Task: find the share of Ta replaced by V at which the gap between filled and empty levels of Ta2O5 (Pmmn) reaches 3.18 eV, within 0.02 eV. Calculations with HSE06 in VASP 6.6.1 answer this. Calculations can be set up at 0, 6.25, 12.5 and 25 % and at no other settings.

A first calculation at 0 % yields 3.83 eV.

The first run already used a setting at the end of the range, and its value came out too high. That leaves only the settings on one side of it, so the next run uses 6.25 %. It gives 3.25 eV.

The trend is correct but the target is not reached. At 12.5 %: 3.19 eV.

That meets the target within the tolerance. The search stops here after three runs.